Calculations with PBEsol+DMFT, performed in w2dynamics 1.1.5 on the bands of Quantum ESPRESSO 7.5 for one candidate at a time, are used to find which of 12 crystals that contain rhodium has a maximum instantaneous d-shell moment of 1.248 μB to within 0.030 μB. The geometries were taken from an earlier relaxation with r2SCAN. The DMFT results are for the paramagnetic state at 600 K. Values of the maximum lasting d-shell moment from earlier calculations are listed below for all candidates.

```
candidate     structure  max. lasting moment of a d shell (μB)
LiScRhSb          F-43m                                   0.03
AlGaRh2         Heusler                                   0.04
TiRhAs     half-Heusler                                   0.01
TaRh6Mo           P-6m2                                   0.08
V3Rh5              Amm2                                   0.53
NaLuRhSb          P-43m                                   0.06
Li2GaRh           F-43m                                   0.01
TaRh             P4/mmm                                   0.00
RhSn2          fluorite                                   0.00
RhMo3             Pm-3n                                   0.15
GaRh5P           P4/mmm                                   0.12
Rh2Ir              Immm                                   0.09
```

Earlier results for crystals that contain rhodium show that those with a larger maximum lasting d-shell moment mostly have a larger maximum instantaneous d-shell moment. This guides the choice of candidates.

The first candidate is TaRh6Mo, with a calculated maximum instantaneous d-shell moment of 1.800 μB. The value is above the target. A smaller maximum lasting d-shell moment is therefore sought, and TaRh (0.00 μB) is calculated next, giving 1.254 μB. This crystal therefore meets the target of 1.248 μB, and the search concludes after two runs.